### Searching among crystals that contain magnesium for a given formation energy

The goal is a formation energy of -1.9776 eV/atom, to within 0.0500 eV/atom, among 12 crystals that contain magnesium. Candidates are calculated one after another with AM05 in Quantum ESPRESSO.

For every candidate, the volume per atom is already available from previous calculations and is listed below.

```
candidate            volume per atom (Å³)
MgHgTeSe (R3m)                       30.9
MgBeCd2Te4 (P3m1)                    31.4
MgZnO2 (R-3m)                         9.6
LiMgOs2O6 (R32)                      10.1
MgZnS2 (P3m1)                        21.0
MgHgS2 (P3m1)                        24.2
LaMg2 (cubic Laves)                  27.5
MgZn2BeTe4 (P3m1)                    28.0
MgHgTe2 (I-42d)                      34.5
Mg4TeSe3 (Pm-3m)                     21.8
MgHf3N4 (Pm-3m)                      11.1
Mg2Hg2SeS3 (P3m1)                    25.1
```

Earlier results for crystals that contain magnesium show that those with a larger volume per atom mostly have a higher formation energy. This guides the choice of candidates.

The calculation for MgZnS2, the first candidate, yields -1.0216 eV/atom. Too high, so next comes a crystal with a smaller volume per atom: MgZnO2, at 9.6 Å³. It gives -1.9550 eV/atom. MgZnO2 reaches -1.9550 eV/atom, close enough to -1.9776 eV/atom, and the search ends after two runs.